For Si4Ge5Sn (R3m), we vary the biaxial strain in the (10-10) plane and calculate the mean nearest-neighbour distance with PBEsol in VASP until it meets 2.3996 Å, within 0.0010 Å. Our setup supports runs at -1.5, -1, -0.5 and 0 % only.

We start at 0 % and obtain 2.4143 Å. The current result is too high, and stretching a crystal usually moves its atoms apart. The next run therefore uses -0.5 % and yields 2.4067 Å. A straight line through the last two runs reaches the target at about -0.97 %. The nearest available setting is -1 %, which gives 2.3993 Å. The result matches the target of 2.3996 Å within the tolerance, and the search stops after three runs.